What biaxial strain in the (001) plane gives TaCo6W (P4/mmm) the mean nearest-neighbour distance we want?

At which biaxial strain in the (001) plane does the mean nearest-neighbour distance of TaCo6W (P4/mmm) reach 2.5170 Å, give or take 0.0010 Å? Calculations with r2SCAN in GPAW 26.7.0 can answer that. The possible settings are -0.8, 0, +0.8 and +1.6 %. Runs at other values are not an option.

To begin with, a run at -0.8 % gives 2.5081 Å. With the current value too low, we can use a simple physical fact. Stretching a crystal usually moves its atoms apart. Following this, the search moves to 0 % and obtains 2.5136 Å. On a straight line through the last two points, the target sits at about +0.49 %. The closest setting available is +0.8 %, with a result of 2.5193 Å. No setting hits the target. The target of 2.5170 Å lies between the results for 0 % and +0.8 %, two neighbouring settings, yet neither comes within the tolerance. The closest is +0.8 %, at 2.5193 Å. A straight line between the two results would reach the target at about +0.48 %.